**Adjusting thickness of a film with (001) faces to reach a set band gap for LiCl (rock salt)**

Search over the thickness of a film with (001) faces for LiCl (rock salt), target band gap 5.866 eV, tolerance 0.004 eV. Method PBE, program VASP. Only the following settings are open for runs: 7.7, 10.3, 12.9 and 15.4 Å.

Initial setting 15.4 Å. Result: 5.885 eV. The starting setting was the end of the available range, and its value was too high. The search can move in one direction only. Next: 10.3 Å, giving 5.855 eV.

Bracket 10.3 Å to 15.4 Å. Intermediate run at 12.9 Å: 5.865 eV. The target was 5.866 eV, and this result is within tolerance. Done.